We looked among 11 crystals of space group P-6m2 for one whose Debye temperature came to 585.83 K, within 7.00 K, calculating one candidate after another with PET-OMAD-S in UPET. The mean nearest-neighbour distance of the candidates had been calculated before, and the values appear in the table below.

| candidate | mean nearest-neighbour distance (Å) |
|---|---|
| NiIrRu2 | 2.5718 |
| HfAlWC | 2.3352 |
| TiAlWC | 2.2693 |
| Sc3AlN4 | 2.0901 |
| Ru6WMo | 2.6716 |
| NiRu3 | 2.5688 |
| HfTiN2 | 2.1664 |
| Na3Li3Sb2 | 2.9198 |
| W3MoN4 | 2.1742 |
| Ta2NbN3 | 2.2096 |
| ZrAlWC | 2.3460 |

Earlier results for crystals of space group P-6m2 showed that those with a larger mean nearest-neighbour distance mostly had a lower Debye temperature, and this guided the choice.

HfAlWC was calculated first. Its Debye temperature came to 411.55 K.

That was too low, so the next candidate had a smaller mean nearest-neighbour distance: Sc3AlN4, with 2.0901 Å. It gave 667.11 K.

The last two points, on a straight line, placed the target at a mean nearest-neighbour distance of about 2.1681 Å. Among those left, HfTiN2 with 2.1664 Å came closest. Its result was 579.31 K.

The match was close enough to 585.83 K, and the search among the crystals ended with this one.